At which strain along [100] under uniaxial stress does the band gap of Mg3ZnO4 (Pmmm) reach 4.96 eV, within 0.01 eV? Answered by HSE06@PBE calculations in GPAW. Structures were relaxed beforehand with PBEsol. Runs are possible only at -3, -2, -1 and 0 %.

At 0 % the result is 4.90 eV. With the first run at an end of the range and its value too low, only one direction is left. Running -2 % gives 5.02 eV.

By a linear estimate the target lies at about -1.0 %. Next run at -1 %, the nearest setting: 4.96 eV. That meets the target of 4.96 eV within tolerance after three runs. Search complete.

All runs above are tabulated here in order of execution.

\begin{tabular}{lr}
\hline
strain (\%) & band gap (eV) \\
\hline
0 & 4.90 \\
-2 & 5.02 \\
-1 & 4.96 \\
\hline
\end{tabular}